# Screening single layers that contain oxygen for a target electron affinity

Which of 9 single layers that contain oxygen has an electron affinity of 5.623 eV, to within 0.200 eV? Each candidate is calculated in turn with r2SCAN+D3(BJ) in the unnamed code.

For reference, the table below lists the band gap of every candidate from previous calculations.

```
candidate  band gap (eV)
VMoO5               0.78
AlHO2               5.08
LaYI2O2             4.13
NbBr2O              1.14
MgSn2O3             2.50
CdMoTeO6            3.61
LiHO                4.73
AgNO2               1.40
GaHO2               3.38
```

For single layers that contain oxygen, previous results suggest that the electron affinity is mostly smaller when the band gap is larger, and the candidates are chosen with this in mind.

The search starts with AlHO2, which gives 0.863 eV.

Too low, so VMoO5 is chosen next for its smaller band gap of 0.78 eV. Its result is 5.506 eV.

With this result the crystal sought has been found, and the search ends.